### Matching a desired volume per atom within crystals of two elements

Using UPET 0.3.1 at the PET-OMat-S+D3(BJ) level, we calculate the volume per atom of 14 crystals of two elements one at a time until a value of 13.795 Å³, within 0.800 Å³, is found.

The mean atomic mass, already known for every candidate, is listed below.

| candidate | structure | mean atomic mass (u) |
|---|---|---|
| HfC | zinc blende | 95.25 |
| La2O3 | P6/mmm | 65.16 |
| CO2 | Pa-3 | 14.67 |
| YI3 | P-31m | 117.40 |
| ZnS | rock salt | 48.72 |
| SnS2 | Pa-3 | 60.94 |
| BiSe | P-3m1 | 143.98 |
| NaI | rock salt | 74.95 |
| GeO2 | rutile | 34.88 |
| CeO2 | fluorite | 57.37 |
| SnO2 | P4_2/nmc | 50.24 |
| WSe2 | P6_3/mmc | 113.93 |
| Ag2O | Pn-3m | 77.25 |
| SiO2 | P6_222 | 20.03 |

For crystals of two elements, earlier data suggest that the volume per atom is mostly larger where the mean atomic mass is higher, which is used to direct the search. SnO2 is calculated first and gives 11.658 Å³. Since the result lies below the target, the next candidate should have a higher mean atomic mass. The choice is SnS2 (60.94 u), giving 21.045 Å³. As this exceeds the target, a crystal with a lower mean atomic mass is chosen next: CeO2, with 57.37 u, which gives 13.354 Å³. This crystal thus satisfies the target, and the search ends after three runs in total.